Setting the volume per atom of AlGa2P3 (P3m1) by biaxial strain in the (11-20) plane

For AlGa2P3 (P3m1), which biaxial strain in the (11-20) plane gives a volume per atom of 21.004 Å³ within 0.030 Å³? Calculations with MACE-MPA-0 in MACE 0.3.16 answer this. Runs are possible at -1, -0.5, 0, +0.5 and +1 % only.

First run, at 0 %: 20.850 Å³.

The value so far is too low. Since stretching a crystal usually gives it more volume, the next setting is +0.5 %. It gives 20.986 Å³. The target was 21.004 Å³. This result is within the tolerance, so the search stops.